For 12 crystals of space group P-3m1, the question is which one has an elastic constant C44 of 27 GPa within 4 GPa. Runs use PET-OMat-S with UPET, one crystal at a time. Known mean nearest-neighbour distance of the candidates, from earlier calculations:

```
candidate    mean nearest-neighbour distance (Å)
CoPtTe2                                   2.6798
ZnPb2TeSe2                                2.9712
CoPdSn2                                   2.6365
MnZnS2                                    2.5765
Al2Co                                     2.4593
In3CuAu2Sn6                               2.8657
Al6Co2CuIr3                               2.5463
CuAu2Pt3Sn6                               2.7277
VWN2                                      2.1125
MgCd2Se2S                                 2.7688
HfNbAlC                                   2.3935
BaCd2P2                                   2.8103
```

In earlier results for crystals of space group P-3m1, those whose mean nearest-neighbour distance is larger mostly have a lower elastic constant C44. The selection follows this rule, restricted to crystals of space group P-3m1.

1. The first candidate is MgCd2Se2S, with an elastic constant C44 of 33 GPa.
2. The result exceeds the target. Next is In3CuAu2Sn6, whose mean nearest-neighbour distance is larger at 2.8657 Å, and it gives 11 GPa.
3. Drawing a straight line through the last two results gives a mean nearest-neighbour distance near 2.7952 Å. BaCd2P2, with 2.8103 Å, is the closest left and gives 28 GPa.

This crystal is the one that was looked for. No further candidates are checked.